This memo tracks a search through 10 films that contain carbon for a surface energy of 1.27 J/m², within 0.09 J/m². Each candidate is run separately with SevenNet-0 in SevenNet 0.13.0.

We already have the mean nearest-neighbour distance of every candidate from earlier calculations. The table sums it up.

| candidate | crystal structure | film | mean nearest-neighbour distance (Å) |
|---|---|---|---|
| SnGeSiC(11-20) | R3m | 7.5 Å | 2.061 |
| Zr4Hf2C3N3(100) | C2/m | 4.9 Å | 2.228 |
| Ta2VC3(010) | Immm | 6.5 Å | 2.119 |
| TiMoC(11-20) | P3m1 | 6.0 Å | 2.036 |
| Ta2NbC3(001) | I4/mmm | 20.0 Å | 2.210 |
| RbSrCO3F(11-20) | P-6m2 | 13.2 Å | 1.858 |
| Hf4CN3(010) | C2/m | 4.8 Å | 2.205 |
| Ta5NbC6(010) | C2/m | 14.3 Å | 2.190 |
| Si3SnC2(11-20) | P3m1 | 3.5 Å | 1.928 |
| Ti2Nb3CN4(010) | Immm | 4.3 Å | 2.056 |

Earlier results for films that contain carbon show that a larger mean nearest-neighbour distance mostly goes with a higher surface energy. We use that to guide the choice. Starting with Ta5NbC6(010), we get a surface energy of 2.76 J/m². The result is above target, so a smaller mean nearest-neighbour distance is called for. Ti2Nb3CN4(010) has 2.056 Å and comes out at 1.22 J/m². The search is done, since this crystal is the match. Total: two runs.